**Tuning the mean nearest-neighbour distance of TiO2 (P6_222) by share of Ti replaced by Ge**

Runs with r2SCAN in GPAW search for the share of Ti replaced by Ge that brings the mean nearest-neighbour distance of TiO2 (P6_222) to 1.82 Å, within 0.01 Å. Runs are possible only at 0, 33.3, 66.7 and 100 %.

Starting at 33.3 % yields 1.77 Å. That is too low. One run cannot show which way to go, so a second one follows at 100 %. It gives 1.74 Å. The step made things worse. So the next run goes the opposite way, to 0 %, and returns 1.81 Å. Here the search ends, since the result is within the tolerance.